Calculations with PBE in VASP 6.6.1 are used to find at which share of Si replaced by Ge the density of states near the Fermi level of CuPdSi4 (R-3m) comes to 0.35 states/eV per atom, within 0.01 states/eV per atom. The choice of setting is limited to 0, 25, 50, 75 and 100 %.

At 100 %, the first run gives 0.40 states/eV per atom. The first run was at an end of the available range, and the result came out too high. This leaves settings on one side only. The next choice is 50 %, which gives 0.35 states/eV per atom. This lies within the tolerance. The search stops here, after two runs.